### Which of the crystals that contain molybdenum has the wanted formation energy

Among 12 crystals that contain molybdenum, a crystal with a formation energy of -1.1563 eV/atom, within 0.0900 eV/atom, is sought. Each formation energy comes from a PBE calculation in VASP, done one candidate after another.

Earlier calculations give the mean nearest-neighbour distance for each candidate, as listed below.

| candidate | mean nearest-neighbour distance (Å) |
|---|---|
| ZrMo5N6 (C2/m) | 2.141 |
| TiV2MoO8 (Cmmm) | 1.958 |
| WMo2N3 (Cm) | 2.172 |
| Ni4Mo (I4/m) | 2.537 |
| Ta3Mo2C5 (Immm) | 2.212 |
| NbMo4 (I4/mmm) | 2.656 |
| WMoSb2 (P-3m1) | 2.727 |
| MoO2 (fluorite) | 2.146 |
| AlMo4Se8 (F-43m) | 2.455 |
| VMoP2 (P-6m2) | 2.426 |
| Mo2SiN (P4/mmm) | 2.349 |
| Hf2WMoSi8 (C222) | 2.550 |

Earlier results for crystals that contain molybdenum show that those with a larger mean nearest-neighbour distance mostly have a higher formation energy, and this guides the choice.

The first candidate is MoO2, with a formation energy of -1.6781 eV/atom. Mo2SiN follows, as its mean nearest-neighbour distance of 2.349 Å is larger and the last result was too low. The result is 0.5062 eV/atom. Drawing a straight line through the last two results points to a mean nearest-neighbour distance of about 2.194 Å. Ta3Mo2C5, with 2.212 Å, is nearest among those left and gives -0.3422 eV/atom. WMo2N3 follows, as its mean nearest-neighbour distance of 2.172 Å is smaller and the last result was too high. The result is -0.3480 eV/atom. The search ends without a match. Based on the results so far and the rule guiding the search, the wanted crystal should have a mean nearest-neighbour distance between 2.146 Å and 2.172 Å, but none of the untried candidates falls in that range. The closest result was that of MoO2, at -1.6781 eV/atom.